Calculations with r2SCAN in VASP are made, one candidate after another, to find which of 12 crystals that contain zirconium reaches a density of 5.0 g/cm³ within 0.2 g/cm³. The candidates, together with their known mean atomic mass, are as follows:

\begin{tabular}{lr}
\hline
candidate & mean atomic mass (u) \\
\hline
ZrCd3 (Cu3Au type) & 107.11 \\
ZrTa2NiSi4 (Pm) & 78.02 \\
CaZr2PbO6 (P4/mmm) & 52.57 \\
ZrHfTi2O8 (Cmmm) & 41.12 \\
MgZr2ZnO6 (Cm) & 36.81 \\
ZrHfNi8As4 (Cmmm) & 74.21 \\
ZrTi2CN2 (I4/mmm) & 37.83 \\
Zr6CN5 (P2/m) & 52.45 \\
ZrTi2CN2 (I4mm) & 37.83 \\
ZrS2 (fluorite) & 51.78 \\
ZrCoBi (half-Heusler) & 119.71 \\
ZrSi2GeO8 (Pm) & 29.00 \\
\hline
\end{tabular}

The choice follows a trend seen in earlier results for crystals that contain zirconium, in which a higher mean atomic mass mostly goes with a higher density. The search begins with ZrTi2CN2 (I4/mmm). Its density is calculated to be 5.8 g/cm³. Since the value is too high, ZrSi2GeO8 is calculated next, its mean atomic mass (29.00 u) being lower. The result is 5.1 g/cm³. Its value lies within the tolerance, and this crystal is accordingly the one that was sought. The search required two runs.